### Pressure and the minimum direct gap of Sc3GaN4 (Pmm2)

The pressure required for Sc3GaN4 (Pmm2) to have a minimum direct gap of 2.46 eV, within a tolerance of 0.01 eV, is found through a series of HSE06 calculations in VASP. The calculations start from structures that had already been relaxed with PBE. Calculations are available only at the settings 0, 2, 4 and 8 GPa.

At 0 GPa, the initial run gives 2.33 eV. The value from the first run, made at the end of the available range, is too low. The search accordingly moves to the settings that remain on one side, beginning with 4 GPa, which gives 2.46 eV. This value lies within the tolerance of the target, so the search stops here.